Target minimum direct gap of ZnSnO3 (R3c): scan in strain along [1-100] under uniaxial stress

At which strain along [1-100] under uniaxial stress does ZnSnO3 (R3c) reach a minimum direct gap of 3.12 eV, within 0.01 eV? This is determined by calculations with GLLB-SC in GPAW. The calculations use structures previously relaxed with HSE06. The data set contains runs at 0, +1.2, +2.4 and +3.6 % and at no other settings.

Starting value: 3.25 eV at 0 %.

+1.2 % is run second. The first run used an extreme setting and gave too high a value, which leaves only settings on one side. The value for +1.2 % is 3.18 eV.

Fitting a straight line to the last two results puts the target near +2.2 %. The run at +2.4 %, the closest available setting, gives 3.12 eV.

That lies within the tolerance, so no further runs are made.